The question is which of 8 crystals that contain manganese reaches a volume per atom of 14.90 Å³ to within 0.20 Å³. Candidates are calculated one after another with PBE+U in VASP.

For each candidate the mean atomic mass is known in advance. The table gives these values.

| candidate | structure | mean atomic mass (u) |
|---|---|---|
| Ba2MnAs2O9 | P2_1/m | 45 |
| Cs2RbMnF5 | P4/mbm | 56 |
| LiMnCuF6 | P4_2nm | 27 |
| ZrMnZnO4 | P4_322 | 39 |
| V6Mn2NiO18 | P-1 | 28 |
| BaMn2O4 | Cmcm | 44 |
| MnAl4O7 | C2/c | 23 |
| V2Mn2Co2O9 | P-3c1 | 32 |

Earlier work on crystals that contain manganese shows that a higher mean atomic mass is mostly found together with a larger volume per atom, and this is used to direct the search.

The calculation of V2Mn2Co2O9, as first candidate, yields 10.78 Å³. Since the value lies below the target, Ba2MnAs2O9 is chosen for its higher mean atomic mass of 45 u. Its result is 15.59 Å³. Estimate (straight line through the last two results): mean atomic mass about 43 u. Nearest remaining: BaMn2O4 (44 u). Result: 14.84 Å³. This is the crystal that was sought, and the search ends.